I want to know at which strain along [0001] under uniaxial stress the band gap of ZnCdSeS (P3m1) comes to 0.615 eV, within 0.006 eV. To find out, I run PBEsol calculations in VASP. The settings at which I am able to carry out runs are -2.4, -1.6, -0.8 and 0 %.

My first run is at 0 %. The result is 0.575 eV. The first run sat at one end of the available settings and fell short. That leaves me settings on one side only. The next is -0.8 %, and it gives 0.616 eV. That meets the tolerance, and the search is complete.